## Looking through crystals of space group R-3m for a set value of elastic constant C11

This search goes through 13 crystals of space group R-3m one at a time, calculating the elastic constant C11 with MACE-MPA-0 in MACE, until one reaches 142 GPa within 10 GPa. Earlier calculations give the following values of volume per atom for the candidates.

| candidate | volume per atom (Å³) |
|---|---|
| Li2ScTaIr4 | 14.72 |
| Al2FeCo4W | 12.12 |
| Nb2FePt3 | 16.00 |
| HfSn3Se4S4 | 26.02 |
| Li2ScTaCo4 | 13.02 |
| Li2ScTaRh4 | 14.63 |
| Sb | 32.37 |
| NaCrS2 | 18.24 |
| TaVSi2 | 15.08 |
| TaNbB2 | 12.20 |
| TaNbMn2Ru4 | 14.97 |
| KDyTe2 | 36.19 |
| TaVGe2 | 16.65 |

Earlier results for crystals of space group R-3m show that those with a larger volume per atom mostly have a lower elastic constant C11, which guides the choice here. Starting with Li2ScTaRh4: 226 GPa. Since that is too high, NaCrS2 is run next for its larger volume per atom (18.24 Å³). It gives 142 GPa. This crystal is the one sought, and the search ends.